Which of 11 crystals of four elements has a minimum direct gap of 1.490 eV, to within 0.100 eV? We calculate the minimum direct gap one candidate at a time with GLLB-SC in GPAW. The crystal structures were relaxed beforehand with PBEsol. For guidance, the table below gives the known mean atomic mass of each candidate.

```
candidate	structure	mean atomic mass (u)
BaCaTi2O6	Amm2	37
ZrHfSe2S2	C2	82
AgCNO	R3m	37
BaSrTi2O6	Fm-3m	42
ScAuSn2O6	Pmm2	58
Cs2PNO6	Pm	41
AlGa2SbP2	Imm2	58
Zn6Te2SeS3	Pmm2	69
LiIn2CuTe4	I-4	101
CaZnTeSe	P3m1	78
LiZr2BiSe6	Pmm2	87
```

Among crystals of four elements, a higher mean atomic mass has in earlier results mostly gone with a smaller minimum direct gap, and we use this to pick the next candidate.

First we calculate Zn6Te2SeS3 and obtain 2.100 eV.

We need a lower value, so we choose CaZnTeSe with its higher mean atomic mass of 78 u. It gives 2.510 eV.

The result for CaZnTeSe moved away from the target, against the rule of thumb. So the mean atomic mass is not all that counts. We continue the search. Since the value is too high, we move to LiZr2BiSe6, which has a higher mean atomic mass (87 u). The result is 1.710 eV.

Too high, so we pick a higher mean atomic mass. For LiIn2CuTe4, with 101 u, we get 1.500 eV.

This is the crystal we were after, which ends the search after four runs.